## Searching among crystals of three elements for a wanted minimum direct gap

Target: a minimum direct gap of 1.9 eV, with a tolerance of 0.2 eV. Candidates: 11 crystals of three elements. Each is calculated in turn with revPBE in GPAW. Structural relaxation was done beforehand, with LDA. The mean atomic masses of all candidates are available beforehand and listed here:

| candidate | structure | mean atomic mass (u) |
|---|---|---|
| LiGaO2 | R-3m | 27.2 |
| Mg2CdO3 | P-3m1 | 34.8 |
| B3SbAs2 | Imm2 | 50.7 |
| LiGaO2 | P4/mmm | 27.2 |
| LiGaO2 | Pna2_1 | 27.2 |
| Cu2BrCl | R-3m | 60.6 |
| NiSi3P4 | I-42m | 33.4 |
| LiNbO3 | R-3c | 29.6 |
| Na2BrCl | R-3m | 40.3 |
| AlGaO3 | R32 | 28.9 |
| In3AsP2 | Imm2 | 80.2 |

Earlier results for crystals of three elements point to a trend. A higher mean atomic mass mostly comes with a smaller minimum direct gap, so we pick candidates accordingly.

We start with Na2BrCl. Its minimum direct gap comes out as 4.8 eV. That result is too high, so a crystal with a higher mean atomic mass comes next: Cu2BrCl, whose mean atomic mass is 60.6 u. It gives 0.4 eV. Drawing a straight line through the two latest results gives a mean atomic mass of about 53.7 u. We take B3SbAs2, at 50.7 u the closest of those left, and get 1.4 eV. The search ends here without a match. Going by the results so far and the rule that guided the search, the crystal we want should have a mean atomic mass between 40.3 u and 50.7 u, but none of the untried candidates falls in that range. The closest result came from B3SbAs2, at 1.4 eV.